At which biaxial strain in the (110) plane does the mean nearest-neighbour distance of GaP (zinc blende) come to 2.3865 Å, within 0.0006 Å? We answered this with SevenNet-l3i5 calculations in SevenNet 0.13.0. Only -0.5, 0, +0.5 and +1 % are available as settings for the runs.

Starting at 0 %, we obtain 2.3839 Å. The current result is too low. Because stretching a crystal usually moves its atoms apart, the search moved to +1 %, which gave 2.3888 Å. From a straight line through the last two results, the target lies at about +0.53 %. At +0.5 %, the closest setting, the value is 2.3863 Å. This is within the tolerance, and the search ends.